Screening of crystals that contain carbon for a target minimum direct gap

Among 11 crystals that contain carbon, a crystal with a minimum direct gap of 1.225 eV, within 0.100 eV, is sought. Candidates are calculated one after the other with PBE in GPAW.

For each candidate, the formation energy has been determined in earlier calculations. These values are collected in the table below.

```
candidate  structure  formation energy (eV/atom)
Si2PbC3        I-4m2                      0.4508
Na2CO3      P6_3/mmc                     -1.7333
Si2GeCO8          P3                     -1.9032
ScGa3C3     P6_3/mmc                      0.1035
ScIn3C3     P6_3/mmc                      0.5195
CaCN2           R-3m                     -0.9022
Si3C3N8           R3                     -0.0596
Na4PbTeC         R3m                      0.0846
Ga2CS            R3m                     -0.0376
HfSi5C6           R3                     -0.1437
SiGeCO6           P2                     -1.6002
```

For crystals that contain carbon, it is known from earlier results that a higher formation energy mostly goes with a smaller minimum direct gap. Candidates are chosen with this in mind.

A first calculation was made for Si3C3N8, giving 2.008 eV.

That is too high, so the next candidate should have a higher formation energy: Si2PbC3, with a formation energy of 0.4508 eV/atom. It gives 1.119 eV.

To bring the result up, a candidate with a lower formation energy is needed. The next calculation is for ScGa3C3, with a formation energy of 0.1035 eV/atom, and gives 1.528 eV.

The search has been concluded without a match. On the basis of the results obtained so far and the rule used to guide the search, the wanted crystal is expected to have a formation energy between 0.1035 eV/atom and 0.4508 eV/atom, but none of the untried candidates falls in that range. The closest result, 1.119 eV, was obtained for Si2PbC3.